At which biaxial strain in the (0001) plane does the volume per atom of MoSnS4 (P-6m2) reach 20.1 Å³, within 0.1 Å³? Calculations with PBE+D3(BJ) in VASP 6.6.1 answer this. The accessible settings are limited to -2, -1, 0, +1 and +2 %.

At -2 %, the first result is 18.8 Å³. So far the value is too low, and stretching a crystal usually gives it more volume. This points to 0 %, which gives 19.4 Å³.

A straight line through the last two runs reaches the target at about +2.3 %. The nearest available setting, +2 %, gives 20.1 Å³. This meets the target within the tolerance, and no further runs are needed.